### Crystals that contain phosphorus: crystal with a given longitudinal speed of sound

Of 8 crystals that contain phosphorus, one with a longitudinal speed of sound of 5.34 km/s, within 0.10 km/s, is sought. Each candidate is calculated in turn with PET-OMat-S in UPET 0.3.1. Already available for all candidates is the mean atomic mass:

```
candidate    structure  mean atomic mass (u)
Al4P3N           P-43m                    27
WMoAs2P2            Cm                    82
InBSbP             R3m                    70
FeP             I4/mmm                    43
Al4Ga2Sb3P3         Pm                    59
AlIn2P3          I-4m2                    58
Ga4InSb4P          R3m                    91
InHgPSe            R3m                   106
```

Among crystals that contain phosphorus, a higher mean atomic mass has mostly gone with a lower longitudinal speed of sound in earlier results. The choice of candidate follows this trend.

Run 1, Ga4InSb4P: 3.90 km/s. Too low, so a crystal with a lower mean atomic mass is next: InBSbP, with mean atomic mass 70 u. It gives 4.89 km/s. The linear estimate for the mean atomic mass is about 60 u, and of the remaining candidates Al4Ga2Sb3P3 comes nearest, with 59 u. It gives 5.15 km/s. Estimate (straight line, last two results): mean atomic mass of 51 u. Remaining candidate closest to it: AlIn2P3, 58 u. Result: 5.36 km/s. This crystal is the one sought, and the search ends.